# Search over share of Zr replaced by Hf for a target band gap in ZrO2 (P2_1/c)

We look for the share of Zr replaced by Hf that gives ZrO2 (P2_1/c) a band gap of 3.58 eV, to within 0.01 eV, using PBEsol in VASP. The setup allows runs at 0, 25, 50 and 75 % and at no other settings.

At 75 % the calculation returns 3.81 eV. The first run sits at an end of the available settings and comes out too high. That leaves settings on one side only. Next is 25 %, which gives 3.63 eV.

From the last two runs a straight line gives roughly 11 %. We take 0 % as the nearest setting. Result: 3.57 eV. This is within the tolerance, so the search stops here.